### Screening crystals that contain gallium for a target minimum direct gap

This search aims to find which of 12 crystals that contain gallium reaches a minimum direct gap of 2.63 eV, to within 0.10 eV. The calculations use r2SCAN+rVV10 in VASP, one crystal after another.

Previous calculations supply the starting point here, namely the formation energy of each candidate:

```
candidate           formation energy (eV/atom)
GaInS2 (R3m)                             -0.74
LiGaO2 (P4mm)                            -1.75
AlGaO3 (Pnma)                            -2.61
GaBN2 (Pmm2)                             -0.59
AlGaIn2Sb4 (P-42m)                       -0.19
GaIn2N3 (Cmcm)                           -0.17
Ga2SeS (R3m)                             -0.73
GaB2N3 (Fmm2)                            -0.98
GaB2PN2 (Amm2)                           -0.34
GaBN2 (Aem2)                             -0.77
GaBP2 (P-6m2)                             0.40
Ga2GeSb2S7 (P3m1)                        -0.44
```

Earlier results for crystals that contain gallium offer a useful guide: among them, a higher formation energy mostly goes with a smaller minimum direct gap. That pattern shapes the choice of which candidate to try.

First in line is GaB2N3, with a calculated minimum direct gap of 4.12 eV. Being too high, the result points towards a higher formation energy, so GaIn2N3 is tried next. Its formation energy is -0.17 eV/atom, and it yields 0.51 eV. Following a straight line through the last two points leads to a formation energy of about -0.65 eV/atom. The best match left is GaBN2 (Pmm2), with -0.59 eV/atom, and the calculation returns 2.64 eV. The result sits close enough to the target to settle the matter, and the search ends with this crystal after three runs.